Finding the biaxial strain in the (100) plane that gives SnGeSiC (Cm) a chosen density

This search looks for the biaxial strain in the (100) plane that gives SnGeSiC (Cm) a density of 4.91 g/cm³, to within 0.01 g/cm³. Each run is a PBE calculation in VASP 6.6.1. Calculations are available only at -0.75, 0, +0.75 and +1.5 %.

The first run, at +1.5 %, gives 4.86 g/cm³. The result so far was too low. Since stretching a crystal usually lowers its density, the next run used +0.75 %. It gave 4.91 g/cm³. The value is within the tolerance of the target, so the search stopped.